The aim is to find the thickness of a film with (10-10) faces at which ZnTe (wurtzite) has an ionisation energy of 5.477 eV within 0.010 eV, using PW91 calculations in GPAW. Crystal structures were taken from earlier PBE relaxations. Runs are available only at 3.8, 7.5, 11.3 and 15.1 Å.

Run 1 at 7.5 Å: 5.322 eV.

Since the result lies below the target and the direction of change is not yet known, a second run follows at 3.8 Å: 5.478 eV. The result matches the target of 5.477 eV within the tolerance, so the search stops after two runs.